Finding the biaxial strain in the (001) plane that gives HfO2 (rutile) the wanted volume per atom

So, for HfO2 (rutile), we're looking for the biaxial strain in the (001) plane where the volume per atom comes out at 12.306 Å³, within 0.020 Å³. Each run is an LDA calculation in Quantum ESPRESSO. Before guessing, remember that the setting can only be -0.8, 0, +0.8 and +1.6 %, because those are the runs we are able to do.

Starting with -0.8 %, the result is 12.047 Å³. We are too low at this point. The physics helps here: stretching a crystal usually gives it more volume. So we move to +0.8 %, and that gives 12.310 Å³. Here the result is inside the tolerance, and the search is done after two runs. To get exactly 12.306 Å³, interpolation between the runs suggests about +0.776 %.